I want to know at what share of Zr replaced by Hf the lattice parameter a of Zr3Ti4NbSi8 (Pmm2) comes to 3.730 Å, within 0.001 Å, and I determine this from PBE calculations run in VASP 6.6.1. Only the following settings can be run: 0, 33.3, 66.7 and 100 %.

My first setting was 100 %, which gives 3.726 Å. I began at one end of the available settings. The value was too low, so the only settings left to try were on one side, and I continued with 66.7 %. It gave 3.730 Å. This value is acceptable, and I stopped the search.